**Screening crystals of three elements by transverse speed of sound**

We want a crystal with a transverse speed of sound of 4.361 km/s, within 0.100 km/s, from a list of 11 crystals of three elements. Method: r2SCAN, program: unnamed code, one candidate per run. For a start, here is the mean nearest-neighbour distance of each candidate from earlier calculations.

```
candidate         structure  mean nearest-neighbour distance (Å)
MnFePt6               Fm-3m                                 2.76
Sc5InN6               P-3m1                                 2.25
TaAlO4             I4_1/amd                                 1.77
TiNbAl2              P4/mmm                                 2.82
Ca3GeS                 Imma                                 2.77
RbPbI3     cubic perovskite                                 3.43
CaWO4                I4_1/a                                 1.90
MgSn2As2               R-3m                                 2.78
Co2IrSn3               Cmmm                                 2.63
Si3GeO8                P2/m                                 1.78
ScAlN2                P-4m2                                 1.97
```

The choice is guided by earlier results for crystals of three elements, where a larger mean nearest-neighbour distance mostly came with a lower transverse speed of sound.

We started with TiNbAl2. Its transverse speed of sound comes out at 3.872 km/s.

That falls short. Trying a smaller mean nearest-neighbour distance with Co2IrSn3 (2.63 Å) gives 2.794 km/s.

That went the wrong way for Co2IrSn3. Mean nearest-neighbour distance clearly isn't the whole story, but the search goes on. To bring the value up, we move to ScAlN2, whose mean nearest-neighbour distance of 1.97 Å is smaller. Its result is 4.396 km/s.

Good enough. ScAlN2 comes out at 4.396 km/s, so we stop here after three runs.